# Reaching a chosen lattice parameter a in Ta2MoO8 (Cmm2) by adjusting pressure

We want to find the pressure at which Ta2MoO8 (Cmm2) attains a lattice parameter a of 3.71 Å, to within 0.01 Å. This is done with a series of calculations using r2SCAN in VASP. In answering it, we can draw only on calculations at 0, 5, 10 and 15 GPa, the settings at which runs are possible.

The search opens with a run at 0 GPa, and the result is 3.79 Å.

The result up to this point is too high. It is known that pressure usually shortens the lattice parameters, so the setting has to be shifted accordingly, and with 10 GPa the calculation gives 3.74 Å.

From the last two points, a straight line hits the target at about 16.0 GPa. Running at 15 GPa, as close as the settings allow, yields 3.71 Å.

Since this is within the tolerance, no further runs are needed, and the search ends after three runs.